For AlP (wurtzite) I look for the share of Al replaced by Sn that brings the lattice parameter c to 6.4164 Å, give or take 0.0100 Å, using CHGNet 0.3.0 in the chgnet package. The settings available to me are 0, 5.56, 12.5 and 25 %, and no others.

I start at 25 %, which gives 6.6075 Å. The first run already sat at an end of the available settings and gave a value that is too high. Only one direction is left to try. I took 5.56 %, which gives 6.3778 Å. Since the target falls between 5.56 % and 25 %, the next run is at 12.5 %, which gives 6.4190 Å. Close enough to 6.4164 Å. I stop the search after three runs. Interpolating between runs places exactly 6.4164 Å near 12.06 %.